## The density across crystals of space group P1: locating a target value

Which of 12 crystals of space group P1 has a density of 12.28 g/cm³ (tolerance 0.40 g/cm³)? Candidates are evaluated sequentially with PBE in the unnamed code. The candidates and their known mean atomic mass:

| candidate | mean atomic mass (u) |
|---|---|
| AgSn2SeI3 | 115 |
| Ta3Au2AsO13 | 64 |
| MoSi2 | 51 |
| Al8N7 | 21 |
| Hf6Al2O15 | 59 |
| ZrZn6In3N5O5 | 49 |
| Pt9Ge8 | 137 |
| Cu5Rh8RuOs2 | 101 |
| HfTiTaWN4 | 81 |
| ZrTiAl2O7 | 28 |
| BN | 12 |
| S | 32 |

The selection is guided by earlier results for crystals of space group P1: in these, mean atomic mass and density mostly increase together.

Initial candidate: BN, with 2.74 g/cm³. The value falls short of the target. Cu5Rh8RuOs2, whose mean atomic mass is higher at 101 u, is calculated next. It gives 12.46 g/cm³. This crystal is therefore identified as the one sought, and no further candidates are examined.